**Picking from crystals of space group R-3c that contain oxygen the crystal closest to a target maximum zone-centre phonon frequency without LO shift**

We look among 15 crystals of space group R-3c that contain oxygen for one whose maximum zone-centre phonon frequency without LO shift is 1301 cm⁻¹, to within 30 cm⁻¹. Each candidate is calculated separately with PBEsol in VASP 6.6.1. Here is the bulk modulus of each candidate, known from earlier calculations:

<table>
<tr><th>candidate</th><th>bulk modulus (GPa)</th></tr>
<tr><td>AgNO3</td><td>46.60</td></tr>
<tr><td>Ga2O3</td><td>218.86</td></tr>
<tr><td>MgGeO3</td><td>106.15</td></tr>
<tr><td>AlInO3</td><td>196.68</td></tr>
<tr><td>NaNO3</td><td>28.74</td></tr>
<tr><td>TaAgO3</td><td>198.72</td></tr>
<tr><td>LiWO3</td><td>153.49</td></tr>
<tr><td>Sc2O3</td><td>186.33</td></tr>
<tr><td>ZnSiO3</td><td>125.73</td></tr>
<tr><td>CdCO3</td><td>103.22</td></tr>
<tr><td>Al2O3</td><td>243.84</td></tr>
<tr><td>In2O3</td><td>166.37</td></tr>
<tr><td>GaBO3</td><td>202.34</td></tr>
<tr><td>LaAlO3</td><td>196.16</td></tr>
<tr><td>LuBO3</td><td>155.50</td></tr>
</table>

The choice is guided by earlier results for crystals of space group R-3c that contain oxygen, in which a higher bulk modulus mostly meant a lower maximum zone-centre phonon frequency without LO shift.

The first crystal calculated is GaBO3. Result: 1232 cm⁻¹. The result is below the target, so we move to a lower bulk modulus. Sc2O3 has 186.33 GPa and gives 638 cm⁻¹. The rule of thumb fails for Sc2O3: its result moves away from the target. The bulk modulus is not the whole story, and we keep going. Since that is too low, we pick a crystal with a lower bulk modulus, namely AgNO3 at 46.60 GPa. It gives 1307 cm⁻¹. This is the crystal that was sought, with a value matching 1301 cm⁻¹.